### Notes on thickness of a film with (100) faces and the target ionisation energy of Ga3Sb2As (I-4m2)

Question: at which thickness of a film with (100) faces does the ionisation energy of Ga3Sb2As (I-4m2) reach 4.976 eV, within 0.010 eV? Calculations with HSE06 in VASP are used to find out. Before these calculations, all structures had been relaxed using PBEsol. We can set up runs at 4.2, 6.3, 8.5 and 10.6 Å and at no other setting.

At 4.2 Å the result is 5.214 eV. First run used the outermost setting, and the value was too high. That leaves settings on one side only. Next: 6.3 Å, which gives 4.975 eV. That is within the tolerance of the target, so the search stops here.